# Data for antimony-doped crystals: locating a given substitution energy

A substitution energy of 3.222 eV, to within 0.200 eV, is sought among 13 antimony-doped crystals. Each candidate in turn is calculated with PBEsol in the unnamed plane-wave code. Previous calculations give the change in volume per atom for each of the candidates. These values are set out in the table that follows.

| candidate | crystal structure | defect | change in volume (%) |
|---|---|---|---|
| In6As5P | P3m1 | Sb-doped, cell of 48 atoms | 0.91 |
| Cu3AsSe4 | I-42m | Sb-doped, cell of 32 atoms | 1.06 |
| Zr2Ti2Si3Ge | Pm | Sb-doped, cell of 32 atoms | 1.94 |
| Zn2PN3 | Cmc2_1 | Sb-doped, cell of 36 atoms | 6.55 |
| GaIn3As4 | R3m | Sb-doped, cell of 32 atoms | 1.46 |
| BeCd3S4 | P-43m | Sb-doped, cell of 32 atoms | 2.29 |
| Zr5TaGe4 | P4/m | Sb-doped, cell of 30 atoms | 1.42 |
| WSi2 | P6_222 | Sb-doped, cell of 27 atoms | 2.95 |
| Pt4Si3Ge | Pm | Sb-doped, cell of 32 atoms | 2.38 |
| Zr2TaNb5N5 | Pmm2 | Sb-doped, cell of 26 atoms | 2.42 |
| Ag3BiTe4 | C2/m | Sb-doped, cell of 24 atoms | -0.47 |
| GaAs | wurtzite | Sb-doped, cell of 48 atoms | 1.02 |
| ScInSe2 | R3m | Sb-doped, cell of 52 atoms | 0.41 |

The choice is guided by earlier results for antimony-doped crystals: within that group, those with a larger change in volume per atom mostly show a higher substitution energy. For Sb-doped GaIn3As4, the first candidate, the substitution energy comes out at 0.566 eV. The value is too low. A crystal with a larger change in volume per atom is taken next, Sb-doped WSi2 (2.95 %), and gives 3.330 eV. This crystal matches the target within the tolerance and is the one sought.